### Screening of crystals of space group P4/mmm that contain cobalt for a target density of states near the Fermi level

Calculations with PBE in CP2K were performed for one candidate at a time, to identify which of 11 crystals of space group P4/mmm that contain cobalt has a density of states near the Fermi level of 0.555 states/eV per atom within 0.040 states/eV per atom.

Values of the mean nearest-neighbour distance from earlier calculations are collected below for all candidates.

```
candidate  mean nearest-neighbour distance (Å)
AlCo2Ag                                   2.62
TaCo2Ru                                   2.64
TaCoRu2                                   2.70
CoNiSi4                                   2.32
CoNiSi2                                   2.42
TaCo2Ir                                   2.64
CoPtSi4                                   2.36
CoPdSi4                                   2.36
AlGaCo2                                   2.48
YGa5Co                                    2.63
NbAlCo2                                   2.53
```

For crystals of space group P4/mmm that contain cobalt, earlier results indicate that the density of states near the Fermi level tends to be higher when the mean nearest-neighbour distance is larger. This was used to select the next candidate. For CoPdSi4, the first candidate, the calculated density of states near the Fermi level is 0.230 states/eV per atom. The value lies below the target. NbAlCo2, whose mean nearest-neighbour distance is larger at 2.53 Å, was calculated next and gives 0.755 states/eV per atom. Linear estimate: a mean nearest-neighbour distance of about 2.47 Å. Nearest remaining candidate: AlGaCo2, with 2.48 Å. Result: 0.561 states/eV per atom. The target is met by AlGaCo2, which gives 0.561 states/eV per atom. The search took three runs.